## Finding the biaxial strain in the (001) plane at which LaTa2AlS8 (Cm) reaches a target mean nearest-neighbour distance

Which biaxial strain in the (001) plane gives LaTa2AlS8 (Cm) a mean nearest-neighbour distance of 2.3342 Å? We accept results within 0.0005 Å. The calculations use the unnamed code with PBE. The choice is limited to -3, -2, -1 and 0 %. A run at a setting in between is not possible.

We start at 0 %. The result is 2.3415 Å.

From physics we know that stretching a crystal usually moves its atoms apart. The current value is too high, so we move to -2 %. The result is 2.3343 Å. This meets the target. The search is over after two runs.